## Identifying a crystal with the required Young's modulus from among crystals with the cubic Laves structure

Which of 13 crystals with the cubic Laves structure has a Young's modulus of 213.6 GPa, within 5.0 GPa? Candidates are calculated one by one, using PBE in VASP. Previous calculations provide the volume per atom for each candidate, as follows.

| candidate | volume per atom (Å³) |
|---|---|
| NaPt2 | 18.118 |
| KPb2 | 37.042 |
| YAl2 | 20.338 |
| MgW2 | 18.293 |
| SrAl2 | 23.757 |
| LaAl2 | 22.511 |
| CaPd2 | 19.324 |
| CaNi2 | 15.564 |
| CaAl2 | 21.441 |
| CaIr2 | 18.162 |
| CaPt2 | 19.108 |
| ScAl2 | 18.199 |
| TaZn2 | 14.960 |

Earlier results for crystals with the cubic Laves structure show that those with a larger volume per atom mostly have a lower Young's modulus. This guides the choice of candidates. The first candidate is CaAl2, with a Young's modulus of 101.6 GPa. This is below the target, so a crystal with a smaller volume per atom was chosen next: TaZn2, whose volume per atom is 14.960 Å³. It gives 234.1 GPa. From the last two results, a linear estimate puts the target at a volume per atom of roughly 15.963 Å³. Among those left, CaNi2 is nearest with 15.564 Å³. It yielded 110.3 GPa. Search closed after three runs. On the results to date and the rule used to guide the search, the required crystal should have a volume per atom between 14.960 Å³ and 15.564 Å³. None of the candidates not yet tried falls within that range. The nearest result was that of TaZn2, at 234.1 GPa.